We asked at which thickness of a film with (010) faces the ionisation energy of AlGaInBSb4 (Cm) reaches 4.680 eV, to within 0.020 eV, and answered this with PBE calculations in VASP. The setting can take only the values 4.3, 6.4, 8.5 and 10.7 Å, and no other values were available for the calculations.

At 4.3 Å, the first calculation yields 5.045 eV. Because the first run was made at an extreme setting and its value came out too high, the search can move in one direction only. With 6.4 Å, the result is 4.791 eV.

The last step helped but was not large enough. A run further on, at 10.7 Å, gives 4.676 eV. This is within the tolerance, so the search is complete.

To make the procedure easier to follow, the runs described above are listed here in the order they were made.

```
thickness (Å)  ionisation energy (eV)
4.3                             5.045
6.4                             4.791
10.7                            4.676
```